We seek the pressure at which Co3Pt (Cu3Au type) has a minimum optical phonon frequency of 151 cm⁻¹ (tolerance 2 cm⁻¹). The minimum optical phonon frequency is calculated with PBEsol, using VASP. Calculations can only be run at the following settings: 0, 5, 10, 15 and 20 GPa.

We start at 5 GPa and obtain 127 cm⁻¹. Too low, but the direction cannot be judged from one point. A second run at 10 GPa gives 135 cm⁻¹. Linearly, the target would lie at about 20.0 GPa. The closest setting available is 20 GPa. It gives 150 cm⁻¹. That lies within the tolerance, and the search is complete after three runs.